Following the mean nearest-neighbour distance of Ag (hcp) as the thickness of a film with (11-20) faces changes, up to the target value

The question here is at which thickness of a film with (11-20) faces the mean nearest-neighbour distance of Ag (hcp) reaches 2.791 Å, within 0.002 Å, and we answer it with EAM calculations in LAMMPS. Keep in mind, though, that runs are possible at 4.3, 5.7, 7.2 and 8.6 Å and nowhere in between.

First we try 8.6 Å. That gives 2.823 Å. The first run lay at the limit of the available settings, and its value is too high. Of the settings left, 7.2 Å is taken next. The result is 2.821 Å.

Right direction, not enough distance, so we push on to 5.7 Å, which gives 2.809 Å. The step was in the right direction but too small. At 4.3 Å, further on, we get 2.791 Å. That is close enough, and with four runs made the search is finished.